A search over crystals of space group P6/mmm for a chosen mean nearest-neighbour distance

In this exercise we look among 10 crystals of space group P6/mmm for one with a mean nearest-neighbour distance of 2.265 Å, within 0.020 Å. The mean nearest-neighbour distance is calculated for one candidate at a time with PBEsol in Quantum ESPRESSO 7.5.

We can use the mean atomic mass, which is already known for all candidates, and which the table below lists.

| candidate | mean atomic mass (u) |
|---|---|
| Y2O3 | 45.2 |
| YAl2Ru3 | 74.3 |
| NbP2 | 51.6 |
| SrGa2 | 75.7 |
| CaPt5 | 169.2 |
| BaPt5 | 185.5 |
| SrPt5 | 177.2 |
| Li4CuAsF3 | 24.8 |
| TaSi2 | 79.0 |
| CaHg5 | 173.8 |

Among crystals of space group P6/mmm, earlier results show that the mean nearest-neighbour distance is mostly larger when the mean atomic mass is higher, which gives us a sensible order in which to test the candidates. We start with NbP2, whose mean nearest-neighbour distance comes out as 2.525 Å. Too high. A crystal with a lower mean atomic mass should bring us closer, so we try Li4CuAsF3 with 24.8 u, which gives 1.986 Å. From the last two results, a linear estimate gives a mean atomic mass of roughly 38.7 u. Among the candidates left, Y2O3 is nearest with 45.2 u. The result is 2.275 Å. The search among the crystals is complete, since this one meets the target of 2.265 Å.